Setting the work function of InPt3 (Cu3Au type) with the thickness of a film with (111) faces: a worked example

Our task concerns InPt3 (Cu3Au type). We look for the thickness of a film with (111) faces at which its work function is 4.855 eV, within 0.008 eV. The calculations use HSE06 and run in the unnamed plane-wave code. All structures had been relaxed in advance. That relaxation used r2SCAN, a different method. Only the following settings can be chosen for a run: 4.6, 6.9, 9.2 and 11.5 Å.

The first run is at 6.9 Å. It gives 4.997 eV. We are too high. A single run cannot show the right direction. The second run, at 11.5 Å, gives 4.852 eV. That is what we wanted. The target of 4.855 eV is reached within the tolerance, and the search ends after two runs.